To find which of 10 crystals that contain aluminium reaches a formation energy of -2.439 eV/atom to within 0.080 eV/atom, candidates were calculated in turn using MACE-MPA-0+D3(BJ) as implemented in MACE. The volume per atom of each candidate is known from earlier calculations and is listed in the following table.

```
candidate           volume per atom (Å³)
Zn2Al3InO8 (Cm)                     10.6
ScAlN2 (Pmn2_1)                     11.7
YScAlN3 (Imm2)                      11.4
AlAgPt3O8 (R3m)                     11.8
Sc2AlGaO6 (R-3)                     10.2
Al2In2Sb3As (Pmm2)                  30.0
GaAlN2 (Pm)                         10.9
AlB3AsN3 (Pmm2)                     11.9
ScAl5N6 (R32)                       10.2
Sc2AlInN4 (P2/m)                    10.8
```

Among crystals that contain aluminium, a larger volume per atom has in earlier results mostly gone with a higher formation energy, which served as a guide in choosing the next candidate.

The initial candidate, Al2In2Sb3As, has a calculated formation energy of -0.101 eV/atom. Too high a value calls for a smaller volume per atom, so AlB3AsN3, with 11.9 Å³, follows and gives -0.448 eV/atom. This is too high, so a crystal with a smaller volume per atom is taken next: Sc2AlGaO6, with a volume per atom of 10.2 Å³. It gives -3.125 eV/atom. According to a linear estimate, the target corresponds to a volume per atom of about 10.6 Å³. The candidate closest to this among those left is Zn2Al3InO8 (10.6 Å³), with a result of -2.462 eV/atom. This crystal is therefore the one that was sought, and the search ended there.